Screening crystals of space group C2/m that contain sulfur by minimum direct gap

Which crystal, of 12 crystals of space group C2/m that contain sulfur, reaches a minimum direct gap of 0.63 eV, within 0.05 eV? Candidates are calculated singly with rev-vdW-DF2 in VASP.

Known values of the formation energy, from earlier calculations:

```
candidate,formation energy (eV/atom)
ZrHfS4,-1.72
Sn3Se4S2,-0.39
P2TeSeS,0.01
Sn3Se2S4,-0.45
PtSnSe3S,-0.39
Bi6Te3Se4S2,-0.31
Cd3Bi2S2Cl8,-1.00
Mg3Bi2S2Cl8,-1.32
Pt2SnS6,-0.50
Hf2SnS6,-1.29
HfSn2S6,-0.88
ZrSn2S6,-0.87
```

For crystals of space group C2/m that contain sulfur, earlier results link a higher formation energy to a smaller minimum direct gap in most cases, which helps pick the next candidate.

First: Mg3Bi2S2Cl8. Result: 1.93 eV. Since the value is too high, Bi6Te3Se4S2 is tried next for its higher formation energy of -0.31 eV/atom. It gives 0.68 eV. That matches 0.63 eV within the tolerance. The search stops after two runs.